### Finding a crystal with a given surface energy among films with (100) faces

The goal is a surface energy of 0.84 J/m², within 0.02 J/m². The candidates are 11 films with (100) faces. We compute them one by one using Stillinger-Weber in LAMMPS 22 Jul 2025.

We start from what earlier calculations give us. That is the mean nearest-neighbour distance of every candidate, listed below.

<table>
<tr><th>candidate</th><th>crystal structure</th><th>film</th><th>mean nearest-neighbour distance (Å)</th></tr>
<tr><td>Cd5Se4S(100)</td><td>Imm2</td><td>8.7 Å</td><td>2.58</td></tr>
<tr><td>Zn3SeS2(100)</td><td>Imm2</td><td>9.6 Å</td><td>2.37</td></tr>
<tr><td>Zn4CdTe4Se(100)</td><td>Imm2</td><td>8.6 Å</td><td>2.59</td></tr>
<tr><td>Cd5Se2S3(100)</td><td>I-4m2</td><td>8.4 Å</td><td>2.55</td></tr>
<tr><td>Zn4CdSe5(100)</td><td>I-4m2</td><td>8.1 Å</td><td>2.47</td></tr>
<tr><td>Zn5SeS4(100)</td><td>Imm2</td><td>7.7 Å</td><td>2.36</td></tr>
<tr><td>ZnCd4Se3S2(100)</td><td>Imm2</td><td>8.3 Å</td><td>2.50</td></tr>
<tr><td>Cd3Hg2SeS4(100)</td><td>I-4m2</td><td>8.3 Å</td><td>2.54</td></tr>
<tr><td>Cd2TeSe(100)</td><td>Pmn2_1</td><td>8.9 Å</td><td>2.67</td></tr>
<tr><td>Zn2CdS3(100)</td><td>Cmc2_1</td><td>11.9 Å</td><td>2.37</td></tr>
<tr><td>Zn6Te5Se(100)</td><td>C2</td><td>6.4 Å</td><td>2.57</td></tr>
</table>

Among films with (100) faces, earlier results link the two properties. A larger mean nearest-neighbour distance mostly comes with a lower surface energy. That guides the next choice. The search begins with Zn6Te5Se(100). Its surface energy is 0.73 J/m². That is too low. So we want a crystal whose mean nearest-neighbour distance is smaller. We take ZnCd4Se3S2(100), with a mean nearest-neighbour distance of 2.50 Å. It gives 0.85 J/m². This is close enough to 0.84 J/m². So this crystal is the one we wanted.